With PBE+D3(BJ) in VASP, the maximum atomic spin moment of 8 single layers that contain iodine is calculated in turn to find one within 0.07 μB of 1.05 μB.

Earlier calculations give the mean nearest-neighbour distance of each candidate:

| candidate | mean nearest-neighbour distance (Å) |
|---|---|
| LaCeTeI2 | 3.17 |
| Ni3CuI8 | 2.70 |
| MnPbI2Cl2 | 2.75 |
| Fe2AsI | 2.49 |
| Ce2TeI2 | 3.15 |
| NiICl | 2.53 |
| NdIO | 2.69 |
| NiI2 | 2.72 |

The choice is guided by earlier results for single layers that contain iodine: where the mean nearest-neighbour distance is larger, values of maximum atomic spin moment are mostly lower.

The search starts with MnPbI2Cl2: 4.43 μB.

This is more than the target, which points toward a larger mean nearest-neighbour distance. LaCeTeI2, with 3.17 Å, gives 1.07 μB.

This crystal is the one looked for, found after two runs.